## Which of the crystals that contain tantalum has the minimum direct gap we want

Here the search runs over 13 crystals that contain tantalum: the aim is a minimum direct gap of 3.96 eV, within 0.20 eV, and each candidate is calculated on its own with PBE0 in VASP. Each structure had first been relaxed with PBEsol, a separate method from that used for the calculations themselves.

What we do know beforehand is the mean atomic mass of every candidate, as follows.

| candidate | structure | mean atomic mass (u) |
|---|---|---|
| Ba2ScTaO6 | P4/mmm | 59.66 |
| TaNbO5 | Pm | 50.55 |
| Sr2TaAlO6 | R-3 | 47.92 |
| ScTaO4 | Pc | 48.32 |
| Rb2TaNbO6 | Fm-3m | 54.08 |
| ScTaPb2O6 | Fm-3m | 73.63 |
| Ta2Te2Se9 | Fdd2 | 102.14 |
| TaGaCd2P4 | Pmm2 | 74.92 |
| Sr2TaInO6 | Fm-3m | 56.70 |
| TaAlO4 | P-4m2 | 45.32 |
| Sr2ScTaO6 | C2/c | 49.71 |
| LaTaO4 | P-4m2 | 63.98 |
| ScTaO4 | P-4m2 | 48.32 |

For crystals that contain tantalum, past results indicate that the mean atomic mass and the minimum direct gap tend to move in opposite directions. A higher mean atomic mass therefore points to a smaller minimum direct gap, which informs the next choice.

First up is Ba2ScTaO6: its minimum direct gap comes out at 3.27 eV.

To bring the value up, the next choice has a lower mean atomic mass: TaNbO5, at 50.55 u, giving 4.50 eV.

A straight line through the last two points suggests a mean atomic mass near 54.55 u. Of those left, Rb2TaNbO6 (54.08 u) comes closest, and yields 3.74 eV.

The search ends here without a match. Judging by the results so far and the rule that steered the search, the crystal we are after should have a mean atomic mass between 50.55 u and 54.08 u, yet none of the candidates still untried falls in that window. The nearest result came from Rb2TaNbO6, at 3.74 eV.